### Finding the thickness of a film with (110) faces at which AlGaCo2 (P4/mmm) reaches a target density of states near the Fermi level

We look for the thickness of a film with (110) faces at which AlGaCo2 (P4/mmm) has a density of states near the Fermi level of 1.51 states/eV per atom. A difference of 0.04 states/eV per atom is allowed. The runs use LDA in GPAW. We did not relax the structures again. They had been relaxed with PBE before. We can only run the calculation at 4.1, 6.1, 8.1 and 10.1 Å. No other settings are available.

The first setting is 10.1 Å. It gives 0.66 states/eV per atom. The first run already sat at an end of the range and came out too low. So the search can only move in one direction. We try 8.1 Å next. It gives 0.79 states/eV per atom. The step helped, but too little. A run further on, at 6.1 Å, gives 0.97 states/eV per atom. We moved the right way but not far enough. At 4.1 Å we get 1.50 states/eV per atom. The result lies within the tolerance of the target value. We stop.